A crystal with a target Young's modulus among crystals of 5 elements

Here the goal is a Young's modulus of 176 GPa, to within 7 GPa, among 13 crystals of 5 elements. I did the calculations one by one with SevenNet-l3i5+D3(BJ) in SevenNet. For each candidate, the formation energy is known from earlier calculations and is shown below.

| candidate | formation energy (eV/atom) |
|---|---|
| Sr2Ca2BiSbO (I4mm) | -1.6723 |
| Mg6Zn4CdHgO12 (P1) | -1.9201 |
| BaSrTiSnO6 (I-4) | -2.7652 |
| Al5Ga2InSb4As4 (P1) | -0.0440 |
| HfSi2PbN4O2 (P1) | -1.1583 |
| RbHf2AlSO5 (Pmmm) | -2.5455 |
| Zn2AlAgS2O2 (Fmm2) | -1.1681 |
| Ba2Sr3Ta2Nb2O15 (P3m1) | -3.0079 |
| BaSrZrTiO6 (F-43m) | -3.2499 |
| ScTaNbAlO8 (Cm) | -2.9559 |
| ZnCu2SnSeS3 (C2) | -0.4819 |
| Ag2C2SN2O (Pm) | 0.0079 |
| BiSb3Te4SeS (Cm) | -0.2426 |

Earlier results for crystals of 5 elements suggest that the Young's modulus is mostly lower when the formation energy is higher. That guided my choice.

1. For ZnCu2SnSeS3, my first candidate, the Young's modulus is 56 GPa.
2. That is too low. The next candidate has a lower formation energy. It is RbHf2AlSO5, at -2.5455 eV/atom, and it gives 177 GPa.

So this crystal is the answer, after two runs.